## Indium-doped crystals that contain germanium with a chosen change in volume per atom

This entry searches 13 indium-doped crystals that contain germanium for one with a change in volume per atom of 0.6 %, within 0.1 %. Each candidate is calculated in turn with PBE in the unnamed code. Earlier calculations already give the distance to the site's neighbours for every candidate, as listed here.

| candidate | crystal structure | defect | mean distance to neighbours (Å) |
|---|---|---|---|
| Si8Ge3Sn | Cm | In-doped, cell of 24 atoms | 2.59 |
| Si3GeSnC3 | P3m1 | In-doped, cell of 32 atoms | 2.69 |
| CoNiRuGe6 | P3m1 | In-doped, cell of 36 atoms | 2.87 |
| CdGeAs2 | Amm2 | In-doped, cell of 32 atoms | 2.67 |
| HfGe2Sn | R3m | In-doped, cell of 28 atoms | 2.72 |
| SiGeSn2O8 | Cmm2 | In-doped, cell of 48 atoms | 2.13 |
| Cu2GeSe3 | Imm2 | In-doped, cell of 30 atoms | 2.64 |
| SiGe | P1 | In-doped, cell of 48 atoms | 2.58 |
| Si2Ge13Sn | P3m1 | In-doped, cell of 48 atoms | 2.69 |
| Si8GeC7 | Pm | In-doped, cell of 32 atoms | 2.20 |
| Ge | R-3 | In-doped, cell of 32 atoms | 2.75 |
| Mg2SiGeO6 | R3 | In-doped, cell of 40 atoms | 2.13 |
| Si3Ge2 | C2/m | In-doped, cell of 40 atoms | 2.58 |

Earlier results for indium-doped crystals that contain germanium show that those with a larger distance to the site's neighbours mostly have a smaller change in volume per atom, which helps guide the choice. The search starts with In-doped Si8GeC7, which gives 2.8 %. To bring the value down, a crystal with a larger distance to the site's neighbours is needed. In-doped Cu2GeSe3, with a distance to the site's neighbours of 2.64 Å, gives 1.1 %. Drawing a straight line through the two latest results, the target should lie near a distance to the site's neighbours of 2.77 Å. The closest remaining candidate is In-doped Ge (2.75 Å), which yields 1.2 %. This does not follow the rule of thumb: In-doped Ge moves away from the target. Other factors besides the distance to the site's neighbours play a part, so more candidates are tried. To bring the value down, a crystal with a larger distance to the site's neighbours is needed. In-doped CoNiRuGe6, with a distance to the site's neighbours of 2.87 Å, gives 0.6 %. That matches 0.6 % within the tolerance, so this crystal is the one sought, found after four runs.